**The minimum optical phonon frequency of SiO2 (P4_12_12) as a function of strain along [001] under uniaxial stress**

I sought the strain along [001] under uniaxial stress at which the minimum optical phonon frequency of SiO2 (P4_12_12) comes to 43.3 cm⁻¹ with a tolerance of 0.9 cm⁻¹, running PBE calculations in VASP at several settings. The available data are limited to the settings -1.5, -1, -0.5 and 0 %.

A first calculation at 0 % yields 38.7 cm⁻¹. I began at one end of the range of settings, and the result there was too low. All remaining candidates lie on the opposite side, so the second run uses −0.5 %. It gives 43.2 cm⁻¹. This lies within the tolerance of the target, so I end the search here, after two runs.